Task: find, among 8 crystals of space group Pmm2 that contain arsenic, a crystal whose maximum zone-centre phonon frequency without LO shift is 311.97 cm⁻¹ (tolerance 9.00 cm⁻¹). Method: PET-OMAD-S, program: UPET, one candidate per run.

Earlier calculations give the bulk modulus for each candidate, as listed below.

| candidate | bulk modulus (GPa) |
|---|---|
| Ga6Sb3AsP2 | 59 |
| In6Sb3AsP2 | 49 |
| InBAsP | 89 |
| AlIn3Sb3As | 45 |
| Al2In2SbAs2N | 68 |
| In7BAs8 | 57 |
| Al4SbAs2N | 79 |
| Al6Sb3AsP2 | 63 |

Earlier results for crystals of space group Pmm2 that contain arsenic show that those with a higher bulk modulus mostly have a higher maximum zone-centre phonon frequency without LO shift. This guides the choice of the next candidate.

Al4SbAs2N is calculated first and gives 443.65 cm⁻¹. To lower the result, Ga6Sb3AsP2 is taken next, with a lower bulk modulus of 59 GPa. It gives 325.41 cm⁻¹. A straight line through the last two results puts the target at a bulk modulus of about 57 GPa. Of the remaining candidates, In7BAs8 comes nearest (57 GPa). It gives 534.81 cm⁻¹. For In7BAs8, the value moved away from the target. This shows that the bulk modulus is not the only factor. We continue. To lower the result, AlIn3Sb3As is taken next, with a lower bulk modulus of 45 GPa. It gives 310.15 cm⁻¹. The result is within the tolerance, so this is the crystal that was looked for.